This section determines the strain along [11-20] under uniaxial stress for which Co3Ni2Pd5 (P3m1) attains a density of 10.35 g/cm³, to within 0.01 g/cm³, using EAM calculations in LAMMPS. The calculations are possible at the settings -1.5, 0, +1.5 and +3 % and at no others.

The first calculation, at 0 %, gives 10.42 g/cm³. So far the value is too high. Since stretching a crystal usually lowers its density, the next setting should lie on the side that corrects this, and +1.5 % was chosen. It gave 10.38 g/cm³. By a linear estimate from the two most recent runs, the target lies at about +2.6 %. The calculation at the nearest available setting, +3 %, gives 10.34 g/cm³. This result lies close enough to the target, so no further runs are needed.